Matching the transverse speed of sound to a target across crystals that contain titanium

One of 13 crystals that contain titanium is wanted whose transverse speed of sound is 3.90 km/s within 0.06 km/s. The transverse speed of sound comes from PET-MAD-S 1.6 runs in UPET 0.3.1, one crystal per run.

The mean atomic mass of each candidate, known beforehand, is listed below.

```
candidate      structure  mean atomic mass (u)
ZrTi3Si4              Cc                  43.4
Ti2Al2RhIrRu2       I4mm                  80.9
HfTiNbN3            P3m1                  60.2
Ti6CN5             P-3m1                  30.8
HfTi2TaSi8            Pm                  56.7
TiTaAl4             Amm2                  56.1
ZrTi3Si4Ge4           C2                  53.1
TiNb5N6              R32                  49.7
Hf3TiAl2C2          P3m1                  82.7
HfTiAl4            F-43m                  55.7
Ti2NbMoC4           P2/m                  41.6
Hf2Ti2SeS7            Cm                  63.0
Hf3TiMo2N6         P-62m                  71.6
```

In earlier results for crystals that contain titanium, mean atomic masses and transverse speeds of sound mostly move in opposite directions: a higher mean atomic mass, a lower transverse speed of sound. The selection follows this trend.

We start with ZrTi3Si4 and obtain 4.47 km/s. Above the target. Next is HfTiAl4, whose mean atomic mass is higher at 55.7 u, with a result of 4.12 km/s. The linear estimate is a mean atomic mass of about 63.4 u. Of the remaining candidates, Hf2Ti2SeS7 comes closest with 63.0 u, and it gives 2.48 km/s. From the last two results, a linear estimate puts the target near a mean atomic mass of 56.7 u. The next candidate is therefore HfTi2TaSi8, with 56.7 u. It gives 3.90 km/s. This crystal is the one sought, and the search ends here.